Calculations with SevenNet-0 in SevenNet 0.13.0 are used to find, among 8 crystals of four elements, one whose mean nearest-neighbour distance equals 2.5797 Å within 0.0300 Å. One candidate is calculated at a time. Listed below is the mean atomic mass of each candidate, which is known beforehand.

```
candidate,mean atomic mass (u)
GaInTl2Se4 (I-42m),114
NaLiIr2O4 (P2/m),60
BaSrGe2O6 (P4/mmm),47
MgZnGeO4 (Imma),32
Li3Al2GaO6 (C2/m),20
CdRh2Ge2Pb (Cm),112
AlGa3In2N6 (P1),46
FeCoNi2Si8 (Cm),38
```

In earlier results for crystals of four elements, the mean nearest-neighbour distance was mostly larger when the mean atomic mass was higher. This tendency is used to select among the candidates. Calculated first, AlGa3In2N6 has a mean nearest-neighbour distance of 1.9774 Å. Since the result is below target, GaInTl2Se4 is chosen for its higher mean atomic mass of 114 u. It gives 2.7217 Å. The straight line through the two most recent results reaches the target at a mean atomic mass of about 101 u. CdRh2Ge2Pb, whose mean atomic mass of 112 u is nearest, yields 2.6584 Å. The value is above the target. Next comes a crystal with a lower mean atomic mass: NaLiIr2O4, at 60 u. Its result is 2.1627 Å. The search closes here without a result. According to the results collected and the rule used to guide the search, a crystal meeting the aim would have a mean atomic mass from 60 u to 112 u, and no untried candidate lies in this range. The closest approach, 2.6584 Å, belongs to CdRh2Ge2Pb.